Search over biaxial strain in the (001) plane for a prescribed volume per atom of CdO (rock salt)

To identify the biaxial strain in the (001) plane giving a volume per atom of 12.607 Å³ (tolerance 0.030 Å³) for CdO (rock salt), we performed LDA calculations in CP2K 2026.2 at several settings. Runs are available at -2, -1, 0, +1 and +2 % and at no other settings.

A calculation at +1 % gives a value of 12.846 Å³. The value obtained so far is too high. Since stretching a crystal usually gives it more volume, the next run was made at 0 %, which gives 12.718 Å³. The last two values, joined by a straight line, point to about -0.9 %. Since -1 % is the closest available setting, it was used next and gives 12.595 Å³. As this falls within the tolerance, the search stops, having taken three runs in total.

All runs described above are summarised below, in the order in which they were performed.

```
strain (%)  volume per atom (Å³)
1                         12.846
0                         12.718
-1                        12.595
```